Target: a formation energy of −2.54 eV/atom, with a tolerance of 0.10 eV/atom, from a pool of 10 crystals that contain lutetium. We calculate candidates one by one with PBEsol in the unnamed code.

Earlier calculations give the mean nearest-neighbour distance of each candidate. The table below lists them.

| candidate | structure | mean nearest-neighbour distance (Å) |
|---|---|---|
| LuFeBC | P4mm | 1.875 |
| Lu3ZrTe4 | Pm-3m | 2.956 |
| LuYSi2O7 | C2 | 1.740 |
| LuSe | wurtzite | 2.678 |
| LuNb4AgO12 | P-1 | 1.873 |
| LuVIn | Fmm2 | 2.891 |
| LuVO4 | I4_1/a | 1.819 |
| LuNi2 | cubic Laves | 2.604 |
| Lu2BiP | P4/nmm | 2.691 |
| NaLi2Lu3Rh3Sb3 | Imm2 | 2.801 |

The choice follows a trend seen for crystals that contain lutetium. Earlier results show that a larger mean nearest-neighbour distance mostly comes with a higher formation energy. We start with LuNi2: −0.51 eV/atom. Above the target, so a smaller mean nearest-neighbour distance is next: LuYSi2O7 with 1.740 Å. Result: −3.29 eV/atom. Drawing a line through the last two points, the target sits near a mean nearest-neighbour distance of 1.973 Å. LuFeBC comes closest with 1.875 Å and gives −0.23 eV/atom. A linear estimate through the last two points suggests a mean nearest-neighbour distance near 1.773 Å. LuVO4, with 1.819 Å, is the nearest candidate left, and it gives −3.02 eV/atom. Below the target, so a larger mean nearest-neighbour distance is next: LuNb4AgO12 with 1.873 Å. Result: −2.56 eV/atom. This is the crystal we were after, found after five runs.